# Determination of the biaxial strain in the (001) plane at which TiC (rock salt) attains a specified volume per atom

The aim is to find the biaxial strain in the (001) plane at which TiC (rock salt) has a volume per atom of 9.962 Å³, to within 0.030 Å³. Calculations were performed with r2SCAN using the unnamed code. The search is restricted to the computed settings, namely -1.2, 0, +1.2 and +2.4 %.

The first run, at +1.2 %, gives 10.316 Å³.

As stretching a crystal usually gives it more volume, and the value obtained so far was too high, the search continued with −1.2 %. The result was 9.950 Å³.

With this result the target of 9.962 Å³ is met within the tolerance, and the search ends.